Exercise: a search through crystals of space group R-3m that contain tungsten for a chosen volume per atom

Here we search for a volume per atom of 17.72 Å³, within 0.30 Å³, among 10 crystals of space group R-3m that contain tungsten. Candidates are calculated one at a time with PET-OMat-S in UPET. For every candidate, the mean atomic mass is known in advance. Here are the values:

```
candidate,mean atomic mass (u)
Ta2W3,182.7
Ti2VMn4W,68.8
Ta4W3,182.2
Zr2VMn4W,79.6
WMoC2,76.0
CoCuW4,143.0
TiWC2,63.9
Hf2VMn4W,101.4
ReW3,184.4
TaW6Mo,172.5
```

Earlier results tell us something useful here: among crystals of space group R-3m that contain tungsten, the volume per atom is mostly larger when the mean atomic mass is higher. The choice of candidates follows this trend. Our first run is for CoCuW4, which gives 16.15 Å³. The value is too low, so we choose Ta4W3, which has a higher mean atomic mass of 182.2 u. The calculation gives 17.81 Å³. This lies within the tolerance of the target, so we have found our crystal.